For CdTe (zinc blende), the task is to tune the thickness of a film with (110) faces until the minimum direct gap is 1.940 eV, within 0.010 eV. Each setting is calculated with HSE06@PBE in GPAW 26.7.0. The crystal structures were relaxed beforehand with PBEsol, a different method from the one used for these values. We can run the calculation at 6.9, 9.2, 11.5 and 13.8 Å, but not at settings between these values.

At 6.9 Å, the starting point, the result is 2.223 eV. The first run already used the setting at the end of the range, and its value came out too high. Only settings on one side remain, so the next run used 9.2 Å, which gave 2.154 eV. The direction was right, but the step was too short. At 11.5 Å, further along, the result is 2.024 eV. We are closer but not there yet, so we continued in the same direction to 13.8 Å. It gives 1.940 eV. This result is inside the tolerance, so the search is complete.